We look for the biaxial strain in the (001) plane that brings the volume per atom of GaBAs2 (P-4m2) to 17.657 Å³, within 0.050 Å³, using MS2 calculations in VASP. We can compute the crystal only at -2, -1, 0, +1 and +2 %.

The first run, at -2 %, gives 17.232 Å³. The value so far is too low. Since stretching a crystal usually gives it more volume, the next run moves to 0 %, which gives 17.772 Å³. The target lies between the results at -2 % and 0 %, so we try -1 % in between. It gives 17.501 Å³. Neither -1 % nor 0 % hits the target within the tolerance, although these neighbouring settings bracket 17.657 Å³. The closest result belongs to 0 %, at 17.772 Å³. Drawing a straight line between the two gives an estimate of about -0.4 % for where the target lies.